Selecting crystals of space group Fm-3m that contain oxygen by volume per atom

Which of 12 crystals of space group Fm-3m that contain oxygen has a volume per atom of 14.375 Å³, within 0.050 Å³? The volume per atom is calculated with revPBE in SIESTA 5.4.2, one candidate at a time. Known values of mean atomic mass for all candidates:

```
candidate,mean atomic mass (u)
WMoO6,46.97
HfSnPb2O6,80.76
Ba2ZrTiO6,50.97
Ba2ZrRuO6,56.29
Sr2TiSnO6,43.78
TiSnPb2O6,67.70
ZrHfPb2O6,78.01
Ba2NbRuO6,56.46
Ca2HfSnO6,47.34
LaYTi2O6,41.95
Sr2HfSnO6,56.84
Ba2HfTiO6,59.70
```

For crystals of space group Fm-3m that contain oxygen, earlier results indicate that the volume per atom is mostly larger where the mean atomic mass is higher. The choice of candidates follows this trend.

The first candidate is Ca2HfSnO6, with a volume per atom of 13.972 Å³. Too low. Next is Ba2ZrRuO6, whose mean atomic mass is higher at 56.29 u. Result: 14.349 Å³. With this result the crystal in question is found, after two runs.